**Finding the biaxial strain in its plane at which SnSe (single layer) reaches a target minimum direct gap**

The aim is to find the biaxial strain in its plane at which SnSe (single layer) has a minimum direct gap of 0.865 eV, to within 0.006 eV. The runs use PW91 in PySCF 2.15.1. All structures had been relaxed with PBE before these calculations. Calculations can be done at -0.75, 0, +0.75 and +1.5 % and at no other setting.

Run one is at 0 % and yields 0.785 eV.

That is too low. One run alone does not tell which way to go, so the next is at +0.75 %. It gives 0.828 eV.

The linear estimate from the last two runs is about +1.40 %. The closest available setting is +1.5 %, and it gives 0.869 eV.

Good enough. The search is finished.